Target in-plane stress of BP (P6_3/mmc) and the corresponding biaxial strain in the (0001) plane

The question is at which biaxial strain in the (0001) plane the in-plane stress of BP (P6_3/mmc) comes to 6.4 GPa, within 0.7 GPa. It was answered by calculations with rev-vdW-DF2 using VASP. Results can be obtained at -1.5, -0.75, +0.75 and +1.5 %, and at no other settings.

The first run, at −0.75 %, gave −3.7 GPa. Because more stretching needs more tensile stress, a value that is too low indicates on which side the next setting should lie. Accordingly, +0.75 % was tried, with a result of 3.4 GPa. A linear estimate from the last two runs places the target near +1.38 %. The run was made at +1.5 %, the closest setting available, and gave 6.6 GPa. This result is within the tolerance, so the search was concluded.